Which of these 11 crystals that contain selenium has a maximum zone-centre phonon frequency without LO shift of 360.7 cm⁻¹, within 6.0 cm⁻¹? The maximum zone-centre phonon frequency without LO shift is calculated with r2SCAN+D3(BJ) in the unnamed code, one candidate at a time.

Here is the volume per atom for each candidate, taken from earlier calculations.

| candidate | structure | volume per atom (Å³) |
|---|---|---|
| W2Te3Se | P3m1 | 24.144 |
| Zn4CdSe4S | Imm2 | 22.834 |
| BaNaAgSnSe4 | C2 | 28.511 |
| CuBSe2 | I-42d | 16.634 |
| Ga3InSe4 | P3m1 | 25.684 |
| Sn3SeS5 | R3 | 23.592 |
| GaSe | R3m | 24.535 |
| MoSe2 | R3m | 20.460 |
| VSe2 | P6_3/mmc | 20.395 |
| BaYSe2F | P4/mmm | 26.838 |
| MoSe2 | P6_3/mmc | 20.469 |

In earlier results for crystals that contain selenium, the ones with a larger volume per atom have mostly had a lower maximum zone-centre phonon frequency without LO shift. We use this to pick the next candidate. We start with CuBSe2, which gives 588.0 cm⁻¹. Since that is too high, we pick W2Te3Se, whose volume per atom is larger at 24.144 Å³. Its result is 278.1 cm⁻¹. A straight line through the last two results puts the target at a volume per atom of about 22.142 Å³. Of the crystals left, Zn4CdSe4S comes nearest (22.834 Å³) and gives 301.0 cm⁻¹. Going by a linear estimate through the last two results, the target needs a volume per atom of about 19.419 Å³. Next is VSe2, closest at 20.395 Å³, which gives 359.1 cm⁻¹. This is the crystal the search was after, found after four runs.